The question is which of 13 crystals that contain magnesium reaches an elastic constant C11 of 48.89 GPa within 3.00 GPa. Each candidate gets its own PET-OMAD-S+D3(BJ) calculation in UPET.

Below is the volume per atom of each candidate, taken from earlier calculations.

```
candidate,structure,volume per atom (Å³)
Mg4AsBr3Cl2,P-62m,25.2
RbMg2AsSe,I-4m2,30.7
Mg6TeSe3S2,P3m1,25.1
MgZnHgS3,P3m1,21.6
Mg3Te2S,P3m1,28.3
Mg5TeSe4,I4/m,20.4
KMgScN2,P-4m2,18.1
Mg3Te2Se,P3m1,29.6
MgZnSe2,P3m1,23.4
Mg5TeS4,R3m,23.7
Mg4Si3SnN8,P3m1,11.3
Mg5Te3Se2,I-4m2,29.2
Mg4CdS5,I-4m2,22.3
```

Among crystals that contain magnesium, a larger volume per atom has mostly gone with a lower elastic constant C11 in earlier results, so I let that guide which candidate to try. The first candidate is MgZnSe2, and its elastic constant C11 comes out as 80.23 GPa. To bring the value down I go to a larger volume per atom: Mg4AsBr3Cl2 at 25.2 Å³ gives 47.44 GPa. That matches the target of 48.89 GPa, so the search ends here after two runs.